Selection from crystals of space group P4/mmm by maximum zone-centre phonon frequency without LO shift

Among 11 crystals of space group P4/mmm, one with a maximum zone-centre phonon frequency without LO shift of 184.39 cm⁻¹ to within 20.00 cm⁻¹ was sought. Candidates were calculated one at a time with MACE-MPA-0 in MACE.

Below, the candidates are listed together with their mean atomic mass, which is known beforehand.

| candidate | mean atomic mass (u) |
|---|---|
| Ba2LaNbCu2O8 | 54 |
| BaNb2PbO6 | 63 |
| LuMgNO | 57 |
| YSc2GaN4 | 38 |
| Fe9CoPd2 | 65 |
| LaNbSn2O6 | 57 |
| MnCo2Ni2CuPt2 | 93 |
| Mn2ZnNi3 | 59 |
| InPt2Ir | 174 |
| La2Ti2SO5 | 49 |
| K3Ta2NbSe9 | 86 |

In earlier results for crystals of space group P4/mmm, a higher mean atomic mass usually came with a lower maximum zone-centre phonon frequency without LO shift. Candidates were selected with this in mind. For La2Ti2SO5, the first candidate, the result is 572.85 cm⁻¹. As the value is above the target, MnCo2Ni2CuPt2 is chosen next for its higher mean atomic mass of 93 u, and it gives 241.62 cm⁻¹. The value lies above the target. The search therefore moves to InPt2Ir, whose mean atomic mass of 174 u is higher, and obtains 170.45 cm⁻¹. This matches 184.39 cm⁻¹ within the tolerance, and the search ends with this crystal.